Finding a crystal with a chosen transverse speed of sound among crystals that contain aluminium

Among 10 crystals that contain aluminium, we look for a transverse speed of sound of 2.33 km/s, within 0.10 km/s. The transverse speed of sound of each candidate is calculated in turn, with PET-OMAD-S+D3(BJ) in UPET. From earlier calculations we already know the volume per atom of every candidate. These values are collected in the following table.

| candidate | volume per atom (Å³) |
|---|---|
| Sc2Al3GaN6 (Amm2) | 9.334 |
| Mg2AlAgS4 (I-42m) | 20.954 |
| Al4Ga3As6N (R3m) | 20.328 |
| Al3GaB2N6 (Cm) | 8.823 |
| Al2AsP (R3m) | 21.065 |
| AlGaIn3As5 (Cm) | 25.129 |
| YSc2AlN4 (Cm) | 11.037 |
| Al6GaAs6P (Imm2) | 21.866 |
| Al4SbAs3 (R3m) | 23.624 |
| Mg5ZnAl4N8 (P1) | 10.534 |

Earlier results for crystals that contain aluminium suggest a trend: a larger volume per atom usually comes with a lower transverse speed of sound. The choice of candidates follows this trend.

For Al4SbAs3, our first candidate, the calculation gives 2.85 km/s. Since we are above the target, we move to a larger volume per atom. The candidate is AlGaIn3As5 (25.129 Å³), and it gives 2.27 km/s. This crystal is the one we were looking for, since its result lies within the tolerance of the target.